# Finding the strain along [111] under uniaxial stress at which MnFe (CsCl type) reaches a target uniaxial stress

At which strain along [111] under uniaxial stress does the uniaxial stress of MnFe (CsCl type) reach −13.66 GPa, within 1.00 GPa? This question is answered by calculations with PBEsol in GPAW. Calculations can be carried out only at the following settings: -3, -1.5, +1.5 and +3 %.

A first calculation is made at +1.5 %. The result is 5.99 GPa. The value obtained so far is too high. Since more stretching needs more tensile stress, the next run uses −3 %, which gives −14.19 GPa. The result falls within the tolerance, and the search stops after two runs. If one interpolates between the runs, the value −13.66 GPa itself corresponds to a setting of about −2.88 %.